Exercise: choosing among crystals that contain germanium by effective electron mass

Which of these 12 crystals that contain germanium reaches an effective electron mass of 0.732 mₑ, within 0.020 mₑ? Candidates are calculated singly with PBE in GPAW.

Start from minimum direct gap, known for each candidate from earlier calculations.

\begin{tabular}{lrr}
\hline
candidate & structure & minimum direct gap (eV) \\
\hline
Si7Ge3 & R3m & 0.853 \\
CsRbGe2Br6 & P4/mmm & 0.727 \\
SiGe5N8 & F-43m & 1.915 \\
GeTe & rock salt & 0.353 \\
Si2GeSnO8 & Cmmm & 2.171 \\
NaGe3P3 & Pmc2\_1 & 1.421 \\
GeSnC2 & P3m1 & 1.321 \\
Mg2ZrGeO6 & R3 & 3.888 \\
GeAs2S4 & Pnma & 0.872 \\
Zr2GeO6 & C222 & 4.612 \\
Ti3GeO8 & Cmmm & 1.485 \\
Ge5SnN8 & Pm & 1.259 \\
\hline
\end{tabular}

Guide: in earlier results for crystals that contain germanium, the effective electron mass is mostly larger where the minimum direct gap is larger.

1. The search begins with GeSnC2, giving 0.142 mₑ.
2. Since the value is too low, Mg2ZrGeO6 follows, its minimum direct gap being larger at 3.888 eV. It yields 0.537 mₑ.
3. The result is below the target, so we move to a larger minimum direct gap and take Zr2GeO6, at 4.612 eV. Result: 0.724 mₑ.

Its value matches 0.732 mₑ within the tolerance, so this is the crystal looked for.